# On the biaxial strain in the (0001) plane required for a given volume per atom of ZrHf4Se10 (P-3m1)

For ZrHf4Se10 (P-3m1), the biaxial strain in the (0001) plane is sought at which the volume per atom comes to 24.18 Å³, within 0.05 Å³. Each run is a calculation with rev-vdW-DF2 in Quantum ESPRESSO. The set of settings at which calculations were possible is limited to -2.4, -1.6, -0.8 and 0 %.

Calculated at 0 %, the value is 25.17 Å³. At this stage the result is too high. It is known that stretching a crystal usually gives it more volume, and the search therefore moves to -1.6 %. This setting gives 24.53 Å³. A straight line through the preceding two runs meets the target at approximately -2.48 %. Since -2.4 % is the nearest setting available, the calculation is made there, giving 24.21 Å³. This lies within the tolerance around the target of 24.18 Å³, and the search ends after three runs.